**Finding the pressure that gives Rb3CrBr6 (I4/mmm) the wanted volume per atom**

The question was which pressure brings the volume per atom of Rb3CrBr6 (I4/mmm) to 30.1 Å³, give or take 0.4 Å³. I answered it with PBEsol runs in GPAW. Keep in mind that the settings are limited to 0, 2, 4 and 8 GPa.

First I tried 0 GPa. The result was 38.9 Å³. We are too high at this point. It is known that pressure lowers the volume per atom. That points to 4 GPa, which gives 32.9 Å³. The step helped but fell short. So I went further, to 8 GPa. That gave 30.0 Å³. This lies within the tolerance of the target. The search took three runs.